Among 8 crystals that contain aluminium, the task is to identify a crystal whose minimum direct gap equals 0.8 eV within 0.2 eV. Each candidate in turn is calculated with LAK in VASP. The crystal structures were not relaxed with the method used for the properties but, in a preceding step, with PBE.

The following table gives the mean atomic mass of each candidate, which is known beforehand.

```
candidate	structure	mean atomic mass (u)
Al5In2As5P2	R3m	57
Al3GaO6	R3	25
Al5As2P3	I-4m2	38
Al5Ga2As5P2	R3m	51
Al2O3	R-3	20
Al2GaSb3	P3m1	81
AlInB2N4	R3m	27
Al3InO6	Cm	29
```

Earlier results suggest a useful rule for crystals that contain aluminium: where the mean atomic mass is higher, the minimum direct gap is mostly smaller. The search followed this rule in choosing candidates.

As a starting point, Al2O3 is calculated, giving a minimum direct gap of 6.8 eV. As this is above the target, the next candidate is Al2GaSb3, whose mean atomic mass of 81 u is higher. Its calculation yields 0.9 eV. With this result the search is complete: this crystal is the one that was looked for, and it took two runs to find it.